### Crystals of space group P4/nmm screened for a target longitudinal speed of sound

Target: longitudinal speed of sound of 4.15 km/s, within 0.06 km/s, among 10 crystals of space group P4/nmm. Method PET-MAD-S 1.6, program UPET, one candidate per run. Values of mean nearest-neighbour distance for the candidates are known from earlier calculations and are given in the following table.

```
candidate  mean nearest-neighbour distance (Å)
ThCu2Si2                                  2.54
TaNbN                                     2.23
TaRuGe                                    2.62
CaCdPF                                    2.53
CaHgF4                                    2.38
RuSiGe                                    2.42
CaClF                                     2.55
SrAgHSe                                   2.65
HfSiS                                     2.59
TiWN                                      2.18
```

Earlier results for crystals of space group P4/nmm show that those with a larger mean nearest-neighbour distance mostly have a lower longitudinal speed of sound. This trend, which holds for crystals of space group P4/nmm, was used to guide the choice.

1. HfSiS is calculated first: 5.66 km/s.
2. Above target, hence a candidate with a larger mean nearest-neighbour distance: SrAgHSe (mean nearest-neighbour distance 2.65 Å) gives 3.75 km/s.
3. The target corresponds, by a straight line through the two latest results, to a mean nearest-neighbour distance of about 2.64 Å. TaRuGe is closest at 2.62 Å. It gives 5.00 km/s.

No untried candidate lies between 2.62 Å and 2.65 Å in mean nearest-neighbour distance, which is the range indicated for the wanted crystal by the results and the search rule. The search was therefore stopped after three runs. Closest value recorded: 3.75 km/s, for SrAgHSe.